### A prescribed mean nearest-neighbour distance for AlInP2 (P-4m2) and the biaxial strain in the (001) plane required to reach it

Calculations with PET-MAD-S 1.6, performed with UPET 0.3.1, are used to establish at which biaxial strain in the (001) plane the mean nearest-neighbour distance of AlInP2 (P-4m2) comes to 2.4395 Å within 0.0010 Å. The settings open to calculation are restricted to -0.8, 0, +0.8 and +1.6 %.

A first calculation is made at 0 %, giving 2.4263 Å.

Because the current result is too low and stretching a crystal usually moves its atoms apart, the search proceeds to +1.6 %. The value found there is 2.4392 Å. This is within the tolerance, and the search ends.